**Candidates for a given minimum direct gap among crystals that contain sulfur**

It is to be found which of 14 crystals that contain sulfur reaches a minimum direct gap of 1.62 eV to within 0.06 eV. For this, G0W0@PBE calculations in VASP 6.6.1 are run on one candidate at a time. Relaxation of the crystal structures was carried out earlier with PBE+D3(BJ).

The table below lists the known mean atomic mass of each candidate.

```
candidate,mean atomic mass (u)
Mo2TeSe2S (P3m1),84.9
GaInS2 (Pm),62.2
WSeS (P6_3mc),98.3
HfSn2S6 (P-3m1),67.6
Pt2SnS6 (P-31m),77.9
SbSI (P2_1/m),93.6
SnS2 (I-42d),60.9
Sn3Se4S2 (R3),81.8
ScBiTe2S (R3m),108.2
W3MoSe6S2 (Pm),98.8
W2Mo2Se3S5 (Pm),79.7
SiS2 (Ibam),30.7
ZrPtSe2S2 (P2/m),84.7
HfS2 (Pa-3),80.9
```

Among crystals that contain sulfur, a higher mean atomic mass has mostly been found together with a smaller minimum direct gap in earlier results. The choice of the next candidate is guided by this.

1. A first calculation was made for ZrPtSe2S2, giving 1.22 eV.
2. To bring the result up, a candidate with a lower mean atomic mass is needed. The next calculation is for Pt2SnS6, with a mean atomic mass of 77.9 u, and gives 1.72 eV.
3. From a straight line through the last two points, the target is expected at a mean atomic mass of about 79.3 u. The run was made for W2Mo2Se3S5, whose mean atomic mass of 79.7 u is closest, giving 1.64 eV.

This is the crystal that was looked for, and no further candidates are examined. In total, three runs were required.